Goal: one of 13 crystals of space group I-42d with a minimum optical phonon frequency of 42 cm⁻¹, within 2 cm⁻¹. Candidates are calculated singly with r2SCAN in the unnamed plane-wave code.

The mean nearest-neighbour distance of each candidate is known from earlier calculations and is listed below.

```
candidate  mean nearest-neighbour distance (Å)
Cd2TeSe                                  2.709
HfSe2                                    2.515
MgCdO2                                   2.028
In2AsP                                   2.583
ScCuTe2                                  2.658
CuBSe2                                   2.162
MgHgS2                                   2.477
AlAuTe2                                  2.668
YCuTe2                                   2.710
SiSnAs2                                  2.503
MgSiAs2                                  2.424
LiAlSe2                                  2.436
MgGeSb2                                  2.696
```

Earlier results for crystals of space group I-42d show that those with a larger mean nearest-neighbour distance mostly have a smaller value of minimum optical phonon frequency. I use this to choose the next candidate.

I start with ScCuTe2, which gives 50 cm⁻¹. The result is above the target. Next is YCuTe2, with a larger mean nearest-neighbour distance of 2.710 Å, which gives 42 cm⁻¹. The result lies within the tolerance, so this crystal is the one sought.